The lattice parameter a of Ni5AuSn6 (R-3) should reach 6.78 Å, within 0.01 Å. The pressure needed for this is found from LDA calculations in SIESTA. Calculations are available only at the following settings: 0, 4, 8 and 12 GPa.

The run at 0 GPa comes first and gives 6.91 Å. Because pressure usually shortens the lattice parameters and the value so far is too high, 4 GPa is the setting to try next. It gives 6.84 Å. A straight line through the two latest runs gives about 7.4 GPa. Rounded to the nearest setting, 8 GPa, the run yields 6.78 Å. This is within the tolerance, which ends the search after three runs.